Which of 12 crystals of space group I-4m2 has a Young's modulus of 100 GPa, within 3 GPa? To answer this, we run EAM calculations in LAMMPS 22 Jul 2025, one candidate at a time.

The following table shows the mean nearest-neighbour distance of the candidates, which earlier calculations provide.

| candidate | mean nearest-neighbour distance (Å) |
|---|---|
| FeCo2Ni | 2.508 |
| FeCoPd2 | 2.654 |
| CoCuPt2 | 2.624 |
| FeCoPt2 | 2.617 |
| AlCuPt2 | 2.697 |
| AlCuAu2 | 2.805 |
| CoNi2Cu | 2.509 |
| CoNiPt2 | 2.623 |
| Cu2AgPt | 2.670 |
| CoNiCu2 | 2.522 |
| NiCu2Ag | 2.658 |
| CoNi2Pd | 2.577 |

The choice follows a trend from earlier results. In crystals of space group I-4m2, the Young's modulus is mostly lower when the mean nearest-neighbour distance is larger.

Our first calculation treats CoNi2Pd and gives a Young's modulus of 153 GPa. This is above the target, so we pick a crystal with a larger mean nearest-neighbour distance next: Cu2AgPt, with a mean nearest-neighbour distance of 2.670 Å. It gives 115 GPa. Drawing a straight line through the last two points, we find the target at a mean nearest-neighbour distance of roughly 2.707 Å. We choose AlCuPt2, whose mean nearest-neighbour distance of 2.697 Å lies closest, and obtain 165 GPa. For AlCuPt2, the result departs from the target, which the rule of thumb does not predict. Other factors besides the mean nearest-neighbour distance play a role, so we continue. To bring the result down, we look for a crystal with a larger mean nearest-neighbour distance. AlCuAu2, at 2.805 Å, gives 100 GPa. The search stops here, after four runs, because this crystal meets the target closely enough.